Goal: an in-plane Young's modulus of 61.89 N/m, within 6.00 N/m, among 11 single layers. The in-plane Young's modulus comes from PBE calculations in VASP 6.6.1, one candidate at a time.

The mean nearest-neighbour distance of each candidate is known from earlier calculations and is listed below.

| candidate | mean nearest-neighbour distance (Å) |
|---|---|
| WSe2 | 2.55 |
| GeSb2S4 | 2.66 |
| WO2 | 2.06 |
| Sn2SeS | 2.68 |
| WS2 | 2.42 |
| Sn2SeS3 | 2.62 |
| TaWSeS3 | 2.46 |
| Al2SeS | 2.40 |
| BiAsTe2S | 2.85 |
| BiSbI6 | 3.07 |
| B2PN | 1.56 |

Earlier results for single layers show that those with a larger mean nearest-neighbour distance mostly have a lower in-plane Young's modulus. This guides the choice of the next candidate.

1. The calculation for WSe2, the first candidate, gives 115.01 N/m.
2. Above target. The next choice is BiAsTe2S, with a larger mean nearest-neighbour distance of 2.85 Å, giving 61.60 N/m.

So this is the crystal that fits the target of 61.89 N/m. The search ends after two runs.